**TiAl2 (Cmmm): adjusting biaxial strain in the (001) plane to reach a required density**

Problem: determine the biaxial strain in the (001) plane that gives TiAl2 (Cmmm) a density of 3.43 g/cm³ ± 0.01 g/cm³. Method: EAM, as run in LAMMPS 22 Jul 2025. Only the settings -3.6, -2.4, -1.2 and 0 % can be computed.

We begin at 0 %, which yields 3.39 g/cm³.

So far the value is too low. It is known that stretching a crystal usually lowers its density. The search therefore moves to −1.2 %, with the result 3.43 g/cm³.

This meets the target of 3.43 g/cm³ within the tolerance. The search is complete.